Which pressure gives the lattice parameter a we want for AlGaPN (R3m)

Goal: find the pressure that brings the lattice parameter a of AlGaPN (R3m) to 3.4590 Å, give or take 0.0050 Å. Method: PET-MAD-S 1.6, code: UPET. The setup allows runs at 0, 2, 4, 6 and 8 GPa and at nothing in between.

The first run, at 0 GPa, gives 3.5158 Å. The value so far is too high. Since pressure usually shortens the lattice parameters, the next setting to try is 2 GPa, which gives 3.4908 Å. A linear estimate from the last two runs points to about 4.5 GPa. We run at the closest available setting, 4 GPa, and get 3.4670 Å. The value moved toward the target but did not reach it, so we push on to 8 GPa. The result is 3.4228 Å. One run at 4 GPa and one at 8 GPa enclose the target, so we try 6 GPa between them. The result is 3.4444 Å. Between the neighbouring settings 4 GPa and 6 GPa the result passes through 3.4590 Å, but neither run lands within the tolerance. The nearest is 4 GPa with 3.4670 Å. A straight line between the two results puts the crossing at about 4.7 GPa. No setting is found.